**TiNb3O8 (Immm): solving for the pressure at a wanted lattice parameter a**

Question: at what pressure does the lattice parameter a of TiNb3O8 (Immm) reach 5.949 Å, within 0.005 Å? I answered this with PET-OMat-S calculations in UPET 0.3.1. The setting can only take the values 0, 4, 8 and 16 GPa.

First run, at 16 GPa: 5.905 Å.

The last value is too low, and pressure usually shortens the lattice parameters. The next setting is therefore 8 GPa, with a result of 5.950 Å.

That is close enough to 5.949 Å to be within the tolerance, so no further runs are needed.

For exactly 5.949 Å, interpolation between the runs gives about 8.18 GPa.